The question is which of 11 point defects in crystals that contain molybdenum reaches a maximum gap near the Fermi level of 3.50 eV, within 0.10 eV. We answer it by calculating one candidate after the other with r2SCAN+D3(BJ)-ATM in the unnamed code. The distance to the site's neighbours of each candidate is known from earlier calculations and is listed below.

| candidate | crystal structure | defect | mean distance to neighbours (Å) |
|---|---|---|---|
| SrMoO4 | I4_1/a | Ti-doped, cell of 24 atoms | 1.83 |
| MoSeS | R3m | P-doped, −3% biaxial strain in the (0001) plane, cell of 36 atoms | 2.38 |
| Mo3Se2S4 | – | Te-doped, sheet, cell of 27 atoms | 2.71 |
| WMo3SeS7 | P3m1 | I-doped, cell of 48 atoms | 2.80 |
| CaMoO4 | I4_1/a | V-doped, cell of 48 atoms | 1.72 |
| Mo2Te3Se | P3m1 | Br-doped, cell of 24 atoms | 2.66 |
| ZnMoO4 | P2/c | Hg-doped, cell of 24 atoms | 2.28 |
| Ba3MoO6 | C2/m | P-doped, cell of 30 atoms | 2.60 |
| MoSe2 | P6_3/mmc | Sc-doped, cell of 24 atoms | 2.61 |
| MoS2 | R3m | Sb-doped, cell of 48 atoms | 2.72 |
| WMoS4 | P-6m2 | 25% V | 2.35 |

To choose the next candidate, we use a trend seen in earlier results for point defects in crystals that contain molybdenum: where the distance to the site's neighbours is larger, the maximum gap near the Fermi level is mostly smaller. The first candidate is Sb-doped MoS2, and its maximum gap near the Fermi level comes out as 0.90 eV. We fall short of the target, so the next candidate is Ti-doped SrMoO4, with a smaller distance to the site's neighbours of 1.83 Å. Its result is 3.01 eV. This is too low, so we turn to a crystal with a smaller distance to the site's neighbours: V-doped CaMoO4, whose distance to the site's neighbours is 1.72 Å. It gives 3.53 eV. This is the crystal we were looking for, and the search ends here after three runs.